At which biaxial strain in the (0001) plane does the volume per atom of ScIn3B3 (R3m) reach 21.8 Å³, to within 0.1 Å³? Calculations with PET-OMat-S in UPET 0.3.1 answer this. Calculations are limited to 0, +1.5, +3 and +4.5 %.

Starting at 0 %, the value comes out at 21.2 Å³.

So far the result is too low. It is known that stretching a crystal usually gives it more volume. The search therefore moves to +1.5 %, which gives 21.7 Å³.

That meets the target of 21.8 Å³ within the tolerance, so no further runs are needed.